**Target density of states near the Fermi level among crystals of three elements**

The search covers 14 crystals of three elements. Density of states near the Fermi level is calculated successively with r2SCAN+SOC in VASP 6.6.1 until a value within 0.030 states/eV per atom of 0.218 states/eV per atom is found. Crystal structures were relaxed with PBE before these calculations. Mean atomic mass of the candidates, known in advance:

| candidate | structure | mean atomic mass (u) |
|---|---|---|
| LiMgSn | P6_3/mmc | 49.98 |
| NbAlRu2 | Heusler | 80.51 |
| HfSiGe2 | Pm | 87.96 |
| TiNbC2 | P4/mmm | 41.20 |
| GaAuBi2 | P4/mmm | 171.16 |
| AlGaBi2 | P4/mmm | 128.67 |
| TaWN2 | P-6m2 | 98.20 |
| Zr3TaC4 | R-3m | 62.83 |
| HfTiC2 | P4/mmm | 62.59 |
| AlRu2Mo | Heusler | 81.27 |
| TaSiGe2 | P-4m2 | 88.57 |
| GaTlBi2 | P4/mmm | 173.02 |
| NbGe2Sn | P-4m2 | 89.22 |
| NaSn2As2 | R-3m | 82.05 |

The choice of the next candidate follows a trend seen in earlier results for crystals of three elements: a higher mean atomic mass mostly comes with a higher density of states near the Fermi level.

The search starts with TaWN2, which gives 0.409 states/eV per atom.

Above target. A candidate with a lower mean atomic mass is taken: Zr3TaC4, mean atomic mass = 62.83 u, giving 0.226 states/eV per atom.

This crystal fits the search, which ends after two runs.